The aim was a volume per atom of 10.910 Å³ for Si2GeN4 (P2_1/m), to within 0.020 Å³, by adjusting the biaxial strain in the (010) plane. The calculations used PBEsol in VASP. It should be said that the calculations are restricted to -1, -0.5, 0, +0.5 and +1 %.

At 0 %, the calculation gives 11.075 Å³.

At this point the result is too high. It is known that stretching a crystal usually gives it more volume, so the search moves to −1 %. This gives 10.912 Å³.

The target is met at −1 %, where the calculation gives 10.912 Å³. In total, two runs were made.